### Choosing the biaxial strain in the (001) plane that gives MnPbO4 (Cmmm) a target volume per atom

The task: find the biaxial strain in the (001) plane at which MnPbO4 (Cmmm) has a volume per atom of 11.381 Å³, give or take 0.030 Å³. Each trial is an AM05 calculation run in SIESTA 5.4.2. The available settings are limited to -3.6, -2.4, -1.2 and 0 %.

We start at 0 %. The result is 11.868 Å³. With the result too high, we use a piece of physics: stretching a crystal usually gives it more volume. That puts the next setting at −2.4 %, and the calculation gives 11.523 Å³.

Using a linear estimate through the last two points gives about −3.4 %. The nearest setting is −3.6 %, and there the value is 11.361 Å³. That is close enough to the target of 11.381 Å³, and we can stop.